At what biaxial strain in the (0001) plane does the minimum direct gap of MgZnSiGeO6 (R3) come to 3.01 eV, within 0.04 eV? To answer this, we ran calculations with PBE in the unnamed code at a sequence of settings. The calculations could only be carried out at -3, -1.5, 0, +1.5 and +3 %, so the answer has to be read from these settings.

The first run, at 0 %, gave 3.47 eV. That was higher than wanted, but one run could not show which way to go, so we probed at -1.5 % as well and found 3.67 eV. A straight line through the last two runs reaches the target at about +3.5 %. The nearest available setting is +3 %, and the run there gave 2.99 eV. The result matches the target of 3.01 eV within the tolerance, and with three runs made the search was finished.

The following table gathers the runs covered so far and keeps them in the order in which they were done.

| strain (%) | minimum direct gap (eV) |
|---|---|
| 0 | 3.47 |
| -1.5 | 3.67 |
| 3 | 2.99 |